### Tuning the lattice parameter a of InAs (zinc blende) by varying the share of In replaced by Al

At which share of In replaced by Al does the lattice parameter a of InAs (zinc blende) come to 5.91 Å, within 0.02 Å? We answered this with PBEsol+D3(BJ) calculations in VASP. Only 0, 25, 50, 75 and 100 % are available as settings for the runs.

Starting at 75 %, we obtain 5.72 Å.

Since the result is too low, we tried 100 % to see the trend. It gives 5.63 Å.

The linear estimate is 22 %. The nearest setting we can use is 25 %. It gives 5.92 Å.

The target was 5.91 Å, and this result is within the tolerance. The search ended after three runs.